Band gap of SnSiO4 (Cmmm) as a function of biaxial strain in the (001) plane

Task: find the biaxial strain in the (001) plane at which SnSiO4 (Cmmm) has a band gap of 3.90 eV, give or take 0.02 eV. Each run uses G0W0@PBE in VASP 6.6.1. The geometries come from an earlier relaxation with PBEsol. Bear in mind that the runs are limited to 0, +0.8, +1.6 and +2.4 %.

A first calculation at +0.8 % gives 4.04 eV. That is too high. One run cannot show which way to go, so we try a second setting, at +1.6 %. It gives 3.89 eV. That lies within the tolerance. The search is complete after two runs.